We screened 16 crystals of three elements for a density of 4.0 g/cm³, within 0.3 g/cm³, by calculating one candidate at a time with PBE in CP2K 2026.2. The previously known mean atomic mass of the candidates is tabulated below.

```
candidate     structure  mean atomic mass (u)
Al5NiW2          P4/mmm                 70.16
GeSnN2             R-3m                 54.84
TaNbN2            P-6m2                 75.47
LiGa2Ge         Heusler                 54.75
WMoGe4           P4/mmm                 95.05
HfTaC2           P4/mmm                 95.87
HfTi3O8            C2/m                 37.51
TaVP2              Imm2                 73.46
Ti3AlC2        P6_3/mmc                 32.43
HfWO4                Pc                 71.05
ZrPtSi     half-Heusler                104.80
Ga2SbAs            P3m1                 84.03
ZnGeN2             P3m1                 41.51
InCuSe2            C2/m                 84.08
TiAl4Co            R-3m                 35.79
ZnSnSe2            R-3m                 85.51
```

The selection relied on a trend observed earlier for crystals of three elements: where the mean atomic mass was higher, the density was mostly higher as well. The search started with WMoGe4 and obtained 10.1 g/cm³. To lower the result, we selected LiGa2Ge, whose mean atomic mass of 54.75 u was lower, and obtained 4.9 g/cm³. From a straight line through the two latest results, the target was expected near a mean atomic mass of 47.77 u. We therefore calculated ZnGeN2, with 41.51 u, and obtained 5.7 g/cm³. With ZnGeN2, the result moved in the wrong direction, which indicated that the mean atomic mass was not all that counted. Further candidates were calculated. Since the value exceeded the target, the next candidate was chosen with a lower mean atomic mass. The calculation for Ti3AlC2 (32.43 u) yielded 4.2 g/cm³. This crystal was accordingly the one sought, and no further candidates were examined after four runs.